# Picking out one of the crystals of space group Cm by its maximum zone-centre phonon frequency without LO shift

Among 11 crystals of space group Cm, we look for one with a maximum zone-centre phonon frequency without LO shift of 702.75 cm⁻¹, within 20.00 cm⁻¹. We calculate candidates one by one with MACE-MPA-0 in MACE. We already know the bulk modulus of each candidate from previous calculations. The values are as follows.

```
candidate     bulk modulus (GPa)
Sc3Al2GaN6                   142
GdGa2InO6                    110
MgSn5O6                       41
Al4In2Sb3As3                  54
MgZnSi2O6                    152
Al2BSb2As                     69
Mg2Zn3O5                     124
Al4Ga2As5P                    80
MgZn2Te2Se                    43
B5AsP2N2                     187
Mg2Zn3CdO6                   112
```

Among crystals of space group Cm, a higher bulk modulus mostly goes with a higher maximum zone-centre phonon frequency without LO shift, according to earlier results. This guides our next pick. For Al4Ga2As5P, our first candidate, the maximum zone-centre phonon frequency without LO shift is 390.41 cm⁻¹. That is too low, so we turn to a crystal with a higher bulk modulus: MgZnSi2O6, with 152 GPa. It gives 975.55 cm⁻¹. That is too high, so we turn to a crystal with a lower bulk modulus: GdGa2InO6, with 110 GPa. It gives 639.26 cm⁻¹. The value is too low. Next comes Mg2Zn3O5, whose bulk modulus of 124 GPa is higher, and it gives 538.77 cm⁻¹. Against the rule of thumb, Mg2Zn3O5 leaves us further from the target, which shows the limits of the bulk modulus as a guide. We need a higher value, so we choose Sc3Al2GaN6, with a higher bulk modulus of 142 GPa. Its result is 710.14 cm⁻¹. The result lies within the tolerance of the target, which makes this the crystal we seek.